# Zinc-doped crystals screened for a target substitution energy

The task is to find, among 9 zinc-doped crystals, a crystal with a substitution energy of 0.952 eV, within 0.050 eV. Candidates are calculated one after another with PET-OMAD-S in UPET. Values of the change in volume per atom from earlier calculations are available for all candidates and are listed below.

| candidate | crystal structure | defect | change in volume (%) |
|---|---|---|---|
| Sc4Al2GaInN8 | P2/m | Zn-doped, cell of 32 atoms | 1.9 |
| Ti3Al8Mo | Imm2 | Zn-doped, cell of 24 atoms | −0.5 |
| AlInSbAs | P3m1 | Zn-doped, cell of 36 atoms | −1.7 |
| AlP | zinc blende | Zn-doped, cell of 32 atoms | −0.1 |
| Sc9Al3O2 | P-3m1 | Zn-doped, cell of 28 atoms | −0.4 |
| Li6Tl5Cd | P3m1 | Zn-doped, cell of 36 atoms | −1.8 |
| CrAl10W | P312 | Zn-doped, cell of 36 atoms | 0.0 |
| CaMg3 | Fm-3m | Zn-doped, cell of 32 atoms | −1.6 |
| InCuSe2 | P-4m2 | Zn-doped, cell of 32 atoms | −1.8 |

Earlier results for zinc-doped crystals show that those with a larger change in volume per atom mostly have a higher substitution energy. This guides the choice of the next candidate. The first candidate is Zn-doped Ti3Al8Mo, and its substitution energy comes out as 0.119 eV. This is too low, so a crystal with a larger change in volume per atom is chosen next: Zn-doped CrAl10W, with a change in volume per atom of 0.0 %. It gives 0.490 eV. Too low. We move to a larger change in volume per atom and take Zn-doped Sc4Al2GaInN8, whose change in volume per atom is 1.9 %. The result is 3.061 eV. In total, three runs were carried out. Their results, like the rule used to choose candidates, indicate that the wanted crystal should have a change in volume per atom between 0.0 % and 1.9 %. Since no untried candidate lies within these bounds, the search stops at this point. The nearest value obtained was 0.490 eV, for Zn-doped CrAl10W.